### Looking through crystals that contain lead for a given band gap

The question is which of 10 crystals that contain lead has a band gap of 0.30 eV, within 0.06 eV. I calculated the band gap for one candidate at a time, with TPSS in VASP 6.6.1. I took structures that had already been relaxed with PBEsol. For all candidates, the mean atomic mass is known beforehand:

\begin{tabular}{lrr}
\hline
candidate & structure & mean atomic mass (u) \\
\hline
PbS & rock salt & 119.6 \\
Cd3PbSe2S2 & Cm & 95.8 \\
Pb2TeS & R-3m & 143.5 \\
HfTiPb2O6 & Amm2 & 73.7 \\
Zr3PbO8 & Cmmm & 50.7 \\
Pb3Te2S & I4/mmm & 151.5 \\
Ti2SnPbO6 & Fm-3m & 51.8 \\
CaTi2PbO6 & P4/mmm & 43.9 \\
GePb2Te3 & P3m1 & 145.0 \\
Au4Pb2SbAs3 & Cm & 154.9 \\
\hline
\end{tabular}

Earlier results for crystals that contain lead show that those with a higher mean atomic mass mostly have a smaller band gap. I used that to choose among the candidates.

Ti2SnPbO6 came first. Its band gap is 1.25 eV. Too high, so I picked PbS, whose mean atomic mass is higher at 119.6 u. Its result is 0.32 eV. So this is the crystal that meets 0.30 eV.